Our aim is a crystal with a shear modulus of 13.6 GPa, within 1.0 GPa, among 10 crystals of space group P-4m2 that contain sulfur. We calculate candidates one after the other with PET-OMAD-S in UPET 0.3.1. The following table collects the mean nearest-neighbour distance of the candidates from earlier calculations.

| candidate | mean nearest-neighbour distance (Å) |
|---|---|
| Hf2SiGeS2 | 2.599 |
| Cd2TeS | 2.616 |
| Be2TeS | 2.220 |
| Cd2SeS | 2.557 |
| In3CuSb2S2 | 2.564 |
| CsKMgS2 | 2.858 |
| Zn6Te4SeS | 2.523 |
| Zn6Te3SeS2 | 2.453 |
| NaLi2AgS2 | 2.593 |
| ZnCuS2 | 2.254 |

Earlier results for crystals of space group P-4m2 that contain sulfur show that those with a larger mean nearest-neighbour distance mostly have a lower shear modulus, and this guides the choice.

The first candidate is Hf2SiGeS2, and its shear modulus comes out at 80.4 GPa.

We are above the target and move to a larger mean nearest-neighbour distance: CsKMgS2, at 2.858 Å, yields 10.0 GPa.

The last value lies below the target, so the next candidate needs a smaller mean nearest-neighbour distance. We choose Cd2TeS (2.616 Å), which gives 14.5 GPa.

This crystal meets the criterion, and the search closes.